A crystal with the wanted ionisation energy among films with (11-20) faces

I looked for an ionisation energy of 5.201 eV, within 0.050 eV, among 10 films with (11-20) faces. Each candidate was calculated in turn, using LDA in Quantum ESPRESSO. All crystal structures come from an earlier relaxation with PBE.

The table lists the band gap of every candidate. These values come from earlier calculations.

| candidate | crystal structure | film | band gap (eV) |
|---|---|---|---|
| GaInSb2(11-20) | P3m1 | 9.1 Å | 0.87 |
| Cd2TeS(11-20) | – | 8 Å, Te at the surface | 1.64 |
| Pb2TeSe(11-20) | R-3m | 9.0 Å | 0.96 |
| Cd2SeS(11-20) | R3m | 8.6 Å | 1.32 |
| Zn2SeS(11-20) | P3m1 | 7.9 Å | 2.16 |
| InAlSb2(11-20) | R3m | 11.4 Å | 0.60 |
| AlGaInAs3(11-20) | P3m1 | 10.4 Å | 0.84 |
| ZnO(11-20) | wurtzite | 9.9 Å | 1.20 |
| InBP2(11-20) | R3m | 7.4 Å | 0.55 |
| ZrSiC2(11-20) | R3m | 9.9 Å | 0.72 |

For films with (11-20) faces, earlier results show a clear trend. A larger band gap usually means a higher ionisation energy. So I picked candidates with that in mind.

The first run was for Cd2TeS(11-20). It gave an ionisation energy of 5.866 eV.

Too high. Next was ZnO(11-20), with a smaller band gap of 1.20 eV. The result was 6.524 eV.

ZnO(11-20) went the wrong way, despite the rule of thumb. Band gap clearly isn't the whole story. The search continued. Since the result is too high, the next candidate should have a smaller band gap. We take InBP2(11-20) (0.55 eV) and get 5.218 eV.

That matches 5.201 eV within the tolerance. This is the one. It took three runs.